This section looks for the pressure at which the lattice parameter c of TiIr3O8 (C2/m) is 4.4942 Å, within 0.0030 Å. All runs use PBEsol in GPAW. Calculations can be carried out only at the following settings: 0, 2.5, 5 and 10 GPa.

Starting at 0 GPa, the result is 4.5241 Å. So far the result is too high, and pressure usually shortens the lattice parameters. This points to 2.5 GPa as the next setting, which yields 4.5080 Å. Drawing a straight line through the last two results points to about 4.6 GPa. At 5 GPa, the nearest setting available, the result is 4.4921 Å. The search is complete, since this value is within the tolerance.